## Progress report: share of Cu replaced by Ag and the mean nearest-neighbour distance of TaCu3Te2S2 (Cmm2)

This part concerns TaCu3Te2S2 (Cmm2). Using PBE calculations in GPAW 26.7.0, I search for the share of Cu replaced by Ag at which its mean nearest-neighbour distance is 2.416 Å, give or take 0.005 Å. I can only run calculations at the following settings: 0, 33.3, 66.7 and 100 %.

At 33.3 % I get 2.438 Å. That is too high, but from one run I cannot yet say which way the setting should change. A second run at 100 % gives 2.517 Å. From a straight line through the two most recent points, the target should be near 15 %. Running at 0 %, the closest available setting, gives 2.417 Å. With that, the target of 2.416 Å is met within the tolerance, after three runs in total.